## Finding the shear strain between [1-100] and [0001] that gives TaNbCN (R3m) a target Fermi velocity

Using WC in SIESTA 5.4.2, I searched for the shear strain between [1-100] and [0001] that gives TaNbCN (R3m) a Fermi velocity of 7.463 ×10⁵ m/s, within 0.010 ×10⁵ m/s. All structures come from an earlier relaxation with PBE. Only the settings 0, +2.25, +4.5 and +6.75 % can be calculated here.

The first run, at 0 %, gives 7.658 ×10⁵ m/s.

At the extreme setting used first, the computed value is too high. The remaining settings lie on a single side, and +4.5 % is taken next. It gives 7.550 ×10⁵ m/s.

A straight line through the last two runs reaches the target at about +8.1 %. The nearest available setting is +6.75 %, which gives 7.460 ×10⁵ m/s.

It meets the target of 7.463 ×10⁵ m/s within the tolerance, so I made no further runs.

All runs mentioned so far are summarized below, in the order they were done.

<table>
<tr><th>strain (%)</th><th>mean Fermi velocity (×10⁵ m/s)</th></tr>
<tr><td>0</td><td>7.658</td></tr>
<tr><td>4.5</td><td>7.550</td></tr>
<tr><td>6.75</td><td>7.460</td></tr>
</table>